Question: at which biaxial strain in the (010) plane does the volume per atom of CaZn3O4 (Amm2) reach 13.627 Å³, within 0.020 Å³? The answer is obtained from rigid-ion Morse calculations in LAMMPS. Calculations are available only at -2, -1, 0, +1 and +2 %.

Run 1: +2 %, result 13.995 Å³. The result is too high. The next setting, +1 %, was taken on the side indicated by the fact that stretching a crystal usually gives it more volume. It gave 13.873 Å³. By a linear estimate from the two latest runs, the target lies at about -1.0 %. The run is made at -1 %, the nearest possible setting, and gives 13.626 Å³. The deviation from the target 13.627 Å³ is within the tolerance, so the search stops here.